# Finding a crystal with a set volume per atom among crystals that contain antimony

We searched 10 crystals that contain antimony for one with a volume per atom of 25.01 Å³ (within 0.40 Å³). Candidates were calculated one after another with PBE in VASP. Each candidate's mean atomic mass was available before the search:

| candidate | structure | mean atomic mass (u) |
|---|---|---|
| Ge2Sb2Te4Se | Cm | 108.7 |
| PdSb | P6_3/mmc | 114.1 |
| CsLaSb2O7 | P4/mmm | 57.0 |
| Pb3SbN | Pm-3m | 151.5 |
| GaInSbN | Pmm2 | 80.1 |
| CuSbS2 | R3m | 62.4 |
| BiSb3PClO4 | Cm | 70.5 |
| Al2SbP | Pmn2_1 | 51.7 |
| Zr4Co4BiSb3 | P-43m | 97.9 |
| Mn2Cu2SbAs | P4mm | 72.3 |

We used a trend from earlier results for crystals that contain antimony: those with a higher mean atomic mass mostly have a larger volume per atom.

The first candidate was Pb3SbN, and its volume per atom came out as 26.72 Å³.

Since the result was too high, we chose PdSb, with a lower mean atomic mass (114.1 u). Its result was 25.26 Å³.

PdSb met the target with 25.26 Å³, after two runs.